The aim of this numerical experiment is to find the biaxial strain in the (0001) plane at which the minimum direct gap of Li16Ta2N8O (R-3) reaches 3.50 eV, within 0.01 eV, using PBE calculations in VASP. Within the present set of calculations, the setting can take only the values -1.5, -0.75, 0, +0.75 and +1.5 %, and values in between are not accessible.

Starting at +0.75 %, we obtain 3.48 eV. This value is too low, and since a single run does not show which way to go, a second run is made at 0 %. It gives 3.50 eV. Since this falls inside the tolerance, the search ends, after two runs in total.